The task here is to find the share of Ru replaced by Os at which Ru4GeSn3 (R3) has a density of 12.8 g/cm³, allowing 0.2 g/cm³ either way. The calculations use PBEsol in GPAW. I can only run the calculation at the following settings: 0, 25, 50, 75 and 100 %.

At 75 % the calculation gives 13.9 g/cm³. Since the result lies above the target and one run says nothing about the direction, I add a run at 25 %, which gives 11.8 g/cm³. Fitting a straight line through the two latest runs, I estimate 49 %. At 50 %, the closest setting available, the value is 12.8 g/cm³. That meets the tolerance, and the search is complete.